The volume per atom of crystals that contain tin and the choice of a crystal

We now seek, among 12 crystals that contain tin, a crystal with a volume per atom of 17.9 Å³, allowing 0.6 Å³. The volume per atom is obtained with PBE in VASP 6.6.1 for one candidate after another.

The following table lists the known mean atomic mass of every candidate.

| candidate | mean atomic mass (u) |
|---|---|
| Ca3Sn3N2 (P-3m1) | 63.05 |
| TiGeSn2Se6 (Fm-3m) | 83.17 |
| Ca3Sn2N (P6/mmm) | 61.94 |
| SnS3 (P4/mmm) | 53.72 |
| GeSnP6 (Pm-3m) | 47.15 |
| Cs3Sn (Cu3Au type) | 129.36 |
| Mg5SnN2 (P6/mmm) | 33.53 |
| Mg3Ga2GeSn2P8 (P1) | 48.14 |
| Si3Sn4 (Cmmm) | 79.87 |
| Sn3Sb2 (R-3m) | 119.93 |
| SnF (P4/mmm) | 68.85 |
| SnPbO2 (Pm) | 89.48 |

The choice is guided by what earlier results show for crystals that contain tin: a higher mean atomic mass usually comes with a larger volume per atom.

We begin with Mg3Ga2GeSn2P8 and obtain 23.8 Å³.

To bring the value down, we move to a lower mean atomic mass and take Mg5SnN2, at 33.53 u. The calculation gives 18.4 Å³.

The result meets the target of 17.9 Å³ within the tolerance, and this crystal is the one sought.